Searching crystals of space group I4/mmm for a wanted value of density

Out of 11 crystals of space group I4/mmm, the aim was to find one with a density of 4.528 g/cm³, allowing 0.300 g/cm³. Candidates were calculated one after another with PBE+D3(BJ) in GPAW.

For every candidate, the mean atomic mass had been known beforehand. The table below gave it.

| candidate | mean atomic mass (u) |
|---|---|
| LaAl4 | 49 |
| PtBi2 | 204 |
| PtSb2 | 146 |
| Rb2HgF4 | 64 |
| TlI3 | 146 |
| Zn3Pb2P2O2 | 78 |
| NbAs2 | 81 |
| La2CuS4 | 67 |
| Ti2CS2 | 34 |
| CrN | 33 |
| PtAs2 | 115 |

Among crystals of space group I4/mmm, earlier results showed that the density was mostly higher where the mean atomic mass was higher. The search followed this trend.

The first candidate was NbAs2, whose density came out as 8.293 g/cm³. The last value exceeded the target, so Ti2CS2, with its lower mean atomic mass of 34 u, was calculated next, giving 3.462 g/cm³. From the last two results, a linear estimate gave a mean atomic mass of about 44 u. Of those not yet calculated, LaAl4 was nearest at 49 u. It gave 3.984 g/cm³. Drawing a straight line through the last two results, we estimated that the target lay at a mean atomic mass of about 65 u. The closest remaining candidate was Rb2HgF4 (64 u), which gave 5.047 g/cm³. The search was closed after four runs. Based on what had been computed and on the rule that steered the choice of candidates, a mean atomic mass between 49 u and 64 u was expected for the wanted crystal. No untried candidate fell between those bounds. The result nearest to the goal was 5.047 g/cm³, obtained for Rb2HgF4.